**Candidates among crystals that contain tellurium with a prescribed transverse speed of sound**

To find a crystal with a transverse speed of sound of 1.551 km/s (tolerance 0.030 km/s) among 11 crystals that contain tellurium, we calculated candidates individually with PET-OMat-S+D3(BJ) in UPET. As a starting point, the following table gives the volume per atom of each candidate from earlier calculations.

| candidate | structure | volume per atom (Å³) |
|---|---|---|
| Sb4Te5Se | Cm | 30.9 |
| Zn2TeSe | P3m1 | 25.5 |
| HgCdTe2 | P3m1 | 34.9 |
| Hg6TeS5 | C2 | 27.3 |
| ZnCdTe2 | P3m1 | 31.4 |
| Bi3SbTe5S | Cm | 32.3 |
| Mg5PbTe2Se4 | Cm | 29.2 |
| BiSbTe3 | P2/m | 33.0 |
| Zn2TeS | P3m1 | 23.7 |
| ZnCdHgTe3 | P3m1 | 32.6 |
| Zn3CdTe2Se2 | P3m1 | 26.9 |

In earlier results for crystals that contain tellurium, those with a larger volume per atom were mostly found to have a lower transverse speed of sound, and the candidates were selected accordingly.

For Sb4Te5Se, the first candidate, the calculated transverse speed of sound is 1.674 km/s. Next, Bi3SbTe5S was chosen for its larger volume per atom of 32.3 Å³, since the previous value was too high. It yields 1.542 km/s. Accordingly, this is the crystal being sought, found after two runs.